Setting the band gap of AlN (wurtzite) through control of biaxial strain in the (0001) plane

At which biaxial strain in the (0001) plane the band gap of AlN (wurtzite) reaches 5.67 eV, within 0.03 eV, is determined below by a series of LAK calculations in VASP 6.6.1. The available runs are restricted to the settings -1.5, -0.75, 0, +0.75 and +1.5 %.

Starting at 0 %, the calculation returns 5.36 eV.

As the value is too low and its dependence on the setting is not yet known, the next run is placed at +0.75 %. It gives 5.19 eV.

The last two results, joined by a straight line, reach the target at roughly −1.37 %. At −1.5 %, the nearest available setting, the result is 5.69 eV.

This meets the target within the tolerance, and the search is concluded.